**Tuning the density of BP (zinc blende) by pressure**

For BP (zinc blende) I look for the pressure that brings the density to 3.142 g/cm³ within 0.007 g/cm³. The runs are PBEsol calculations done in Quantum ESPRESSO. Only the settings 0, 2, 4, 6 and 8 GPa are open to calculation.

At 0 GPa the result is 3.010 g/cm³.

With the value too low at this point, I use the fact that pressure raises the density. Accordingly I run 4 GPa next, which gives 3.079 g/cm³.

On a straight line through the last two runs the target lies at about 7.7 GPa, so I go to 8 GPa, the nearest setting on offer. It gives 3.143 g/cm³.

The result falls inside the tolerance, and I stop the search at this point.